### Finding the share of Ti replaced by Hf that gives TiTe (WC type) a chosen lattice parameter c

Sought: the share of Ti replaced by Hf at which TiTe (WC type) has a lattice parameter c of 3.6808 Å, within 0.0090 Å. Calculations with PET-OMat-S in UPET. The available settings are limited to 0, 33.3, 50, 83.3 and 100 %.

The first run, at 33.3 %, gives 3.7270 Å. The result is too high, but a single run does not give the direction. At 0 %: 3.6782 Å. That matches 3.6808 Å within tolerance, and the search stops here, after two runs. Exactly 3.6808 Å lies at about 1.8 %, interpolated between runs.